For Cd2TeSe (P3m1), the biaxial strain in the (11-20) plane is varied until the calculated volume per atom equals 30.040 Å³ within 0.020 Å³. All runs use LDA in VASP. Calculations are available only at the following settings: -1.5, -1, -0.5 and 0 %.

The first run, at 0 %, gives 30.173 Å³. With the result too high, the next setting is chosen on the side indicated by physics: stretching a crystal usually gives it more volume. The run at −1 % returns 29.910 Å³.

A linear estimate from the last two runs places the target near −0.51 %. The run is therefore made at −0.5 %, the closest available setting, and gives 30.039 Å³. This satisfies the tolerance, and the search is concluded.